For VGaS4 (Cmmm), we search for the pressure that gives a mean nearest-neighbour distance of 2.284 Å within 0.003 Å. The runs use PBEsol in VASP. Calculations are available only at 0, 3, 6 and 12 GPa.

The first run, at 0 GPa, gives 2.318 Å. The current result is too high. It is known that pressure usually brings the atoms closer together. The search therefore moves to 3 GPa, which gives 2.300 Å. The last two runs suggest, by a straight line, about 5.7 GPa. The closest setting we can use is 6 GPa. It yields 2.282 Å. The target is reached at 6 GPa, with 2.282 Å. In total, we made three runs.